Runs with PBEsol in VASP determine the biaxial strain in the (001) plane at which NiPtGe2 (Pmn2_1) has an in-plane stress of 1.6 GPa, within 0.2 GPa. Only the settings -1, -0.5, +0.5 and +1 % are available for this search.

Starting at +1 %, the calculation gives 2.1 GPa. The current value is too high. It is known that more stretching needs more tensile stress. This points the search to +0.5 %, and the run there gives 1.0 GPa. Between the neighbouring settings +0.5 % and +1 % the result passes 1.6 GPa, yet neither setting reaches the tolerance. The search reports +1 % as the closest, with 2.1 GPa, and estimates from a straight line that the target lies at about +0.77 %.